### Searching crystals of space group P-43m for a target maximum zone-centre phonon frequency without LO shift

Here, 15 crystals of space group P-43m are candidates. One of them should have a maximum zone-centre phonon frequency without LO shift of 693 cm⁻¹, within 10 cm⁻¹. The candidates are calculated one by one with PBE, using Quantum ESPRESSO 7.5. The bulk modulus of each candidate is known from earlier calculations. The values are listed below.

| candidate | bulk modulus (GPa) |
|---|---|
| GaB3P4 | 130.58 |
| Al4AsP3 | 77.31 |
| In3BP4 | 74.12 |
| Al3InN4 | 173.47 |
| Al4As3P | 70.87 |
| GaAl3N4 | 190.46 |
| Al3BAs4 | 77.10 |
| B4PN3 | 276.06 |
| Al3BP4 | 95.02 |
| Y3GaN4 | 117.02 |
| Si3Sn5 | 48.61 |
| Al4Sb3As | 52.82 |
| Mg4HfN4 | 129.20 |
| GaIn3N4 | 133.38 |
| Al4PN3 | 148.18 |

For crystals of space group P-43m, earlier results indicate that bulk modulus and maximum zone-centre phonon frequency without LO shift mostly rise together. The candidates are chosen with this in mind. The first candidate is Al3BAs4. Its maximum zone-centre phonon frequency without LO shift comes out as 511 cm⁻¹. The result is too low. A higher bulk modulus is therefore sought. GaB3P4 is chosen (130.58 GPa), and it gives 699 cm⁻¹. This crystal is accordingly the one looked for, and no further crystals are examined.